The aim is the biaxial strain in the (001) plane that brings the maximum zone-centre phonon frequency without LO shift of ZnS (zinc blende) to 274 cm⁻¹, within 1 cm⁻¹. Calculations with PBE in VASP answer this. The accessible settings are limited to -2.4, -1.2, 0, +1.2 and +2.4 %.

A first run at 0 % gives 261 cm⁻¹. This is too low, and one run does not show which way to go, so a second run is made at +1.2 %. It gives 256 cm⁻¹.

A linear estimate from the last two runs puts the target at about -3.1 %. The nearest setting available is -2.4 %, which gives 274 cm⁻¹. The target of 274 cm⁻¹ is thus met within tolerance, after three runs.